At which share of In replaced by Ga does the mean nearest-neighbour distance of AlIn2Sb2As (F222) reach 2.703 Å, within 0.002 Å? PBEsol calculations in VASP are used to find out. Runs are available only at 0, 25, 50, 75 and 100 %.

The search starts at 25 %, where the value is 2.740 Å.

Above target. A second point at 0 % is needed to see the direction and gives 2.788 Å.

A straight line through the last two runs reaches the target at about 44 %. The nearest available setting, 50 %, gives 2.732 Å.

From the last two runs, a straight line places the target at roughly 76 %, so the nearest available setting, 75 %, is run next and gives 2.708 Å.

The step helped but did not suffice. At 100 %, further along, the result is 2.703 Å.

The search is complete after five runs, since this value is within the tolerance.

The following table gives every run in the sequence in which it was carried out.

```
share replaced (%)  mean nearest-neighbour distance (Å)
25                                                2.740
0                                                 2.788
50                                                2.732
75                                                2.708
100                                               2.703
```